Which biaxial strain in the (10-10) plane gives Zr2GaFe3 (P6_3/mmc) a maximum atomic spin moment of 1.536 μB, within 0.007 μB? We find out by calculation with PBEsol in the unnamed plane-wave code. Only the settings 0, +0.8, +1.6 and +2.4 % are open to us.

The first run, at 0 %, gives 1.485 μB.

The first run used an extreme setting. Its value is too low. Only settings on one side remain. The next run uses +0.8 %. It gives 1.532 μB. That result is close enough to the target of 1.536 μB. The search stops here.